This section searches 11 crystals that contain indium for a band gap of 1.86 eV, within 0.07 eV. Calculations are done individually with VASP 6.6.1, using HSE06. The calculations were performed on structures previously relaxed with r2SCAN.

The table below gives the mean atomic mass for each candidate.

\begin{tabular}{lrr}
\hline
candidate & structure & mean atomic mass (u) \\
\hline
ZnIn2SnO6 & R3 & 51 \\
Sc2Al3InN6 & C2/m & 31 \\
Ga2In3P5 & C2 & 64 \\
AlIn5N6 & P3m1 & 57 \\
YSc4In3N8 & Pm & 45 \\
YGaIn4N6 & Cm & 58 \\
InBO3 & R-3c & 35 \\
Y2AlIn3N6 & Cm & 53 \\
InF & rock salt & 67 \\
In2TeS & Pmn2\_1 & 97 \\
AlIn3N4 & C2/m & 53 \\
\hline
\end{tabular}

For crystals that contain indium, earlier results indicate that a higher mean atomic mass mostly goes with a smaller band gap. The next candidate is chosen on this basis.

ZnIn2SnO6 is calculated first and gives 2.97 eV. Since the value is above the target, InF is chosen next for its higher mean atomic mass of 67 u. It yields 1.57 eV. From a straight line through the two most recent results, the target lies at a mean atomic mass of about 64 u. The next run is therefore Ga2In3P5 (mean atomic mass 64 u), giving 1.84 eV. This crystal is the one sought, and the search ends.